### Minimum direct gap of MoO3 (P2_1/m) as a function of biaxial strain in the (001) plane

The aim is to find the biaxial strain in the (001) plane at which the minimum direct gap of MoO3 (P2_1/m) equals 3.33 eV to within 0.01 eV. Calculations were performed with r2SCAN+rVV10 in the unnamed code. Within this data set, the setting takes the values 0, +1.5, +3 and +4.5 % only.

The initial calculation at +4.5 % yields 3.47 eV.
A value that is too high at the very end of the range leaves only the settings on one side to be tried, and the search accordingly moved to +3 %, where the result was 3.41 eV.
A linear estimate based on the last two runs gives about +1.0 %. Of the available settings, +1.5 % is closest. It yields 3.33 eV.
With this result inside the tolerance, the search is complete. It required three runs.